Using PBEsol in Quantum ESPRESSO 7.5, we determined the pressure required for the mean nearest-neighbour distance of TiN (rock salt) to equal 2.089 Å within 0.001 Å. Runs are available at 0, 3, 6 and 12 GPa and at no other settings.

The first calculation, at 12 GPa, gave 2.077 Å. The next setting, 6 GPa, was selected on physical grounds: the value so far was too low, and pressure usually brings the atoms closer together. This run gave 2.089 Å. The result is within the tolerance, and no further runs were needed. In total the search took two runs.